## Searching among crystals of space group P3m1 that contain carbon for a particular Young's modulus

My aim was a crystal with a Young's modulus of 97 GPa, within 20 GPa, chosen from 12 crystals of space group P3m1 that contain carbon. I calculated each candidate's Young's modulus in turn with PET-OMat-S in UPET 0.3.1. Here is the formation energy of each candidate, as found in earlier calculations.

<table>
<tr><th>candidate</th><th>formation energy (eV/atom)</th></tr>
<tr><td>TaW2CN2</td><td>-0.4825</td></tr>
<tr><td>VSi3C4</td><td>-0.0874</td></tr>
<tr><td>ZrHf2CN2</td><td>-1.5767</td></tr>
<tr><td>Si3Ge5Sn3C</td><td>0.2643</td></tr>
<tr><td>TaMo2CN2</td><td>-0.5479</td></tr>
<tr><td>Si7SnC8</td><td>-0.0529</td></tr>
<tr><td>TaCr2CN2</td><td>-0.4962</td></tr>
<tr><td>HfNb2CN2</td><td>-1.0493</td></tr>
<tr><td>V3Al2WC2</td><td>-0.4394</td></tr>
<tr><td>TaNbCr2C2</td><td>-0.2463</td></tr>
<tr><td>VInSnC</td><td>0.6769</td></tr>
<tr><td>WMoSiC</td><td>-0.0905</td></tr>
</table>

Earlier results for crystals of space group P3m1 that contain carbon show that those with a higher formation energy mostly have a lower Young's modulus, and I used this to guide my choice. The first candidate is TaW2CN2, and its Young's modulus comes out as 490 GPa. Since the value is too high, I chose VInSnC, with a formation energy of 0.6769 eV/atom, which is higher. The result is 39 GPa. Fitting a straight line to the last two results suggests a formation energy of about 0.5278 eV/atom. The nearest remaining candidate, Si3Ge5Sn3C with 0.2643 eV/atom, gives 93 GPa. That meets the target of 97 GPa, so this crystal is the one.